Among 14 crystals that contain antimony, one is sought whose formation energy equals −0.140 eV/atom within 0.010 eV/atom. The candidates are calculated one after the other with MACE-MPA-0+D3(BJ) in MACE.

For each candidate, the volume per atom has already been calculated. The values are as follows.

```
candidate             volume per atom (Å³)
In5Sb2As3 (R3m)                      31.13
In5SbAs2P2 (R3m)                     28.63
GaInSbAs (Cm)                        28.74
Ga3SbAsP (Cm)                        23.77
Ba2BiSbO6 (Fm-3m)                    16.11
Al2Ga3Sb5 (I-4m2)                    28.77
Al2BSbAs2 (Cm)                       20.90
Bi4Sb4Te5SeS6 (Pm)                   28.23
Ga2In2Sb3As (Cm)                     30.17
AlGaIn2Sb3As (Pm)                    30.04
GaIn4Sb2As3 (Cm)                     29.74
In5SbAs2P2 (I-4m2)                   28.64
AlGaIn3Sb5 (R3m)                     32.29
Al3In3Sb2AsP3 (P31m)                 25.70
```

Among crystals that contain antimony, a larger volume per atom has in earlier results mostly gone with a higher formation energy, and the search is guided accordingly. The search begins with Ba2BiSbO6. Its formation energy is calculated to be −2.293 eV/atom. The result lies below the target. The next choice is therefore AlGaIn3Sb5, whose volume per atom of 32.29 Å³ is larger. Its result is −0.049 eV/atom. The last two results suggest, by a linear estimate, a volume per atom of about 31.63 Å³. In5Sb2As3 is closest among those left, at 31.13 Å³. It yields −0.103 eV/atom. The last two results, joined by a straight line, point to a volume per atom of about 30.34 Å³. The nearest candidate left is Ga2In2Sb3As (30.17 Å³), which gives −0.107 eV/atom. Since the value is too high, a candidate with a smaller volume per atom is chosen, namely AlGaIn2Sb3As (30.04 Å³). The calculation gives −0.098 eV/atom. Against the rule of thumb, the result for AlGaIn2Sb3As lies further from the target. Evidently the volume per atom does not account for everything, and the search goes on. As the value exceeds the target, the next candidate should have a smaller volume per atom. This is GaIn4Sb2As3, at 29.74 Å³, which gives −0.133 eV/atom. The result matches the target of −0.140 eV/atom within the tolerance, so this crystal is the one looked for, found after six runs.